Finding the pressure that gives Co7Cu2Ag3 (P3m1) a chosen volume per atom

I looked for the pressure at which the volume per atom of Co7Cu2Ag3 (P3m1) reaches 11.93 Å³, within 0.03 Å³, by calculating it with PBEsol in VASP. Only 0, 2.5, 5 and 10 GPa can be used as settings.

The first run, at 10 GPa, gives 11.66 Å³. I found the value to be too low. As pressure lowers the volume per atom, the next setting to try was 5 GPa, and it gave 11.94 Å³. This is within the tolerance of the target, so I stopped the search here. Interpolated between the calculated points, the setting for exactly 11.93 Å³ is roughly 5.18 GPa.